At which thickness of a film with (0001) faces does the surface energy of TaSi2 (P6_422) reach 2.593 J/m², within 0.003 J/m²? This section answers the question with PBEsol calculations in GPAW. Calculations are available at 4.4, 6.6, 8.7 and 10.9 Å and at no other settings.

As a starting point, we take 6.6 Å. The result is 2.583 J/m². This is too low, and a single run does not show which way to go. So a second run is made at 10.9 Å. It gives 2.615 J/m². Between 6.6 Å and 10.9 Å, the value passes the target. So the next run is at 8.7 Å, and it yields 2.591 J/m². Since this is close enough to 2.593 J/m², the search is complete.